# Step by step: reaching a chosen volume per atom in NiWO4 (P2/c) by changing the strain along [100] under uniaxial stress

Using CHGNet 0.3.0 in the chgnet package, we calculate the volume per atom of NiWO4 (P2/c) at several settings of the strain along [100] under uniaxial stress, looking for the one that gives 11.225 Å³ within 0.009 Å³. Runs are available at -2.4, -1.2, 0, +1.2 and +2.4 % and at no other settings.

To begin, we try -2.4 %. The result is 11.136 Å³.

A value that is too low can be corrected with some basic physics: stretching a crystal usually gives it more volume. So we move to 0 %. This gives 11.223 Å³. That is within the tolerance, and no further runs are needed.